Calculations with PBEsol in GPAW were used to determine the biaxial strain in the (110) plane at which the in-plane stress of Ni4N (Pm-3m) reaches -3.035 GPa, within 0.300 GPa. No settings other than -1, -0.5, +0.5 and +1 % were considered in the calculations.

The first run, at -0.5 %, gives -1.505 GPa. The next run used -1 %, which gave -3.017 GPa. This setting was chosen on the side indicated by physics, since more stretching needs more tensile stress and the preceding value was too high. The deviation from the target is within the tolerance. The search was therefore closed.